One candidate at a time, PBE calculations in Quantum ESPRESSO 7.5 give the band gap of 12 crystals of space group F-43m that contain oxygen, until one reaches 2.983 eV within 0.100 eV. The table lists the volume per atom of the candidates, taken from earlier calculations.

```
candidate   volume per atom (Å³)
MnFe4CoO8                  9.820
GeCO4                     15.293
LiLaHfTiO6                12.774
LiAlIr4O8                 11.332
KSrTiBiO6                 13.567
NaLiTi4O8                 11.319
SrCaHfAlO6                12.330
MgGa4CdO8                 11.380
SnSiO4                    22.798
BaSrZrTiO6                13.643
KSrHfBiO6                 14.594
KSrZrBiO6                 14.721
```

In crystals of space group F-43m that contain oxygen, earlier results link a larger volume per atom mostly to a larger band gap. This trend guides which candidate comes next. The search begins with MnFe4CoO8, at 0.000 eV. To raise the result, GeCO4 is chosen for its larger volume per atom of 15.293 Å³. It gives 3.147 eV. The last two results, joined by a straight line, point to a volume per atom of about 15.008 Å³. The nearest candidate left is KSrZrBiO6 (14.721 Å³), which gives 1.232 eV. After three runs, the search ends without a match. The results so far and the rule guiding the search place the wanted volume per atom between 14.721 Å³ and 15.293 Å³, and no untried candidate falls in that range. The closest result was that of GeCO4, at 3.147 eV.